**Finding the share of Ta replaced by Mo that gives TaSiGe (I4mm) a chosen lattice parameter c**

The share of Ta replaced by Mo is varied for TaSiGe (I4mm). The aim is a lattice parameter c of 8.194 Å, with a tolerance of 0.010 Å. Quantum ESPRESSO computes each run with PBE. The available settings are 0, 25, 50, 75 and 100 %. No others can be used.

First run: at 25 %, the value is 8.292 Å.

The value lies above the target. The direction is not yet known. So we try 0 %, which gives 8.372 Å.

A straight line through the last two runs reaches the target at about 56 %. The nearest available setting is 50 %. It gives 8.239 Å.

From the last two runs, a straight line gives about 67 %. We take 75 %, the nearest setting. It returns 8.169 Å.

The settings 50 % and 75 % are neighbours. The target 8.194 Å lies between their results. Neither result is within the tolerance. The closest is 75 %, with 8.169 Å. A straight line between the two results reaches the target at about 66 %.